Let's find the biaxial strain in the (100) plane at which the volume per atom of FeCo2Ni4Au (Pmm2) hits 11.82 Å³, within 0.02 Å³. We use LAMMPS with EAM for each run. The list of possible settings is short: -2, -1, 0, +1 and +2 %. Nothing outside that list can be run.

The first run is at 0 %, and it gives 11.77 Å³. The value so far is too low. We know that stretching a crystal usually gives it more volume, so the next setting should be on the side this points to. That is +2 %, and it gives 11.91 Å³.

If we draw a straight line through the last two points, it hits the target near +0.7 %. So we run at +1 %, the closest available setting, and get 11.85 Å³. There is no setting left to try. Between 0 % and +1 %, which are neighbours, the result passes 11.82 Å³, but both runs fall outside the tolerance. We report +1 % as the closest, with 11.85 Å³, and note that a straight line between the two results gives about +0.6 %.